At which pressure would the mean nearest-neighbour distance of Nb3Mo3C4 (P4mm) come to 2.106 Å, within 0.001 Å? This was determined by PET-OMAD-S calculations in UPET. The set of settings at which runs could be made was restricted to 0, 2.5, 5 and 7.5 GPa.

Starting at 7.5 GPa, the calculated value was 2.102 Å. At this point the result was too low. It is known that pressure usually brings the atoms closer together. The search therefore moved to 5 GPa, which gave 2.106 Å. This was within the tolerance of the target, and the search ended after two runs.